Looking through crystals of three elements for a set effective hole mass

Here are 13 crystals of three elements. We want one whose effective hole mass comes to 1.901 mₑ, within 0.070 mₑ. Candidates are calculated one after another with RPBE in SIESTA 5.4.2. A separate method, PBEsol, was used to relax the structures first. For each candidate, the minimum direct gap comes from earlier calculations. They are listed below.

```
candidate  structure  minimum direct gap (eV)
Sc5InN6         C2/m                    0.532
LuScO3         P-3m1                    3.996
Zr3Hf2O10       R-3m                    3.789
AlGa5P6           Pm                    1.742
In5SbP4          I-4                    0.651
SrHfO3      P6_3/mmc                    3.795
Ga5SbP4          I-4                    1.738
MgTa2O6     P4_2/mnm                    2.954
Ge3CO8            C2                    3.551
ScNbO4         P-4m2                    2.147
MgSnO3           R-3                    3.051
Si2Ge3Sn       I-4m2                    0.359
ScAlO3           R3c                    4.870
```

Past calculations on crystals of three elements point to a trend. A larger minimum direct gap mostly comes with a larger effective hole mass. This guides the choice of candidates.

1. We start with Ge3CO8. The calculation gives 3.073 mₑ.
2. This is above the target. A candidate with a smaller minimum direct gap should help, and Ga5SbP4 has one, at 1.738 eV. Its result is 0.198 mₑ.
3. Following a straight line through the last two points leads to a minimum direct gap of about 2.812 eV. Among the remaining crystals, MgTa2O6 is closest, at 2.954 eV. It yields 1.877 mₑ.

That makes this crystal the answer. It took three runs to find it.